For HfSeS (C2/m), we search for the pressure that gives a maximum zone-centre phonon frequency without LO shift of 330.2 cm⁻¹ within 1.0 cm⁻¹. The calculations use PBE+D3(BJ) in VASP. The available settings are 0, 1.5, 3, 4.5 and 6 GPa, and no others.

We start at 0 GPa and obtain 308.7 cm⁻¹. A first result below the target at the outermost setting leaves only one direction open. The search therefore turns to 3 GPa and finds 319.0 cm⁻¹.

A straight line through the last two runs reaches the target at about 6.3 GPa. The nearest available setting is 6 GPa, and it gives 330.4 cm⁻¹. The result meets the target within the tolerance, and the search stops after three runs.